Problem: which of 10 sheets that contain tellurium has an interlayer binding energy of 0.359 J/m², within 0.008 J/m²? I calculate the interlayer binding energy with PBE+D3(BJ) in VASP, one candidate at a time. I start from the layer spacings found in earlier calculations, listed here for each candidate.

| candidate | form | layer spacing (Å) |
|---|---|---|
| MoTeS | parallel, S over a hollow | 6.49 |
| Sc2Te2Se | parallel, Te over Sc | 9.86 |
| WTeS | turned 180°, S over Te | 7.07 |
| Sb2TeSeS | parallel, Te over Se | 9.53 |
| MoTeSe | turned 180°, Te over Mo | 6.61 |
| Pt2TeSe | parallel, Se over Pt | 6.88 |
| VTe2 | parallel, Te over a deeper Te | 6.50 |
| ScBiTeSe2 | parallel, Te over Sc | 9.78 |
| ZrTe2 | parallel, Te over a deeper Te | 6.60 |
| SnTeSe | parallel, Te over Te | 6.18 |

Earlier results for sheets that contain tellurium show that those with a larger layer spacing mostly have a lower interlayer binding energy. I use this to choose the next candidate.

The first candidate is SnTeSe. Its interlayer binding energy is 0.403 J/m². To bring the value down I need a larger layer spacing, so I calculate Pt2TeSe (6.88 Å) and find 0.695 J/m². Contrary to the rule of thumb, Pt2TeSe brings me further from the target. I note that the layer spacing is not all that counts and carry on. To bring the value down I need a larger layer spacing, so I calculate Sc2Te2Se (9.86 Å) and find 0.355 J/m². This is the crystal I was looking for, found after three runs.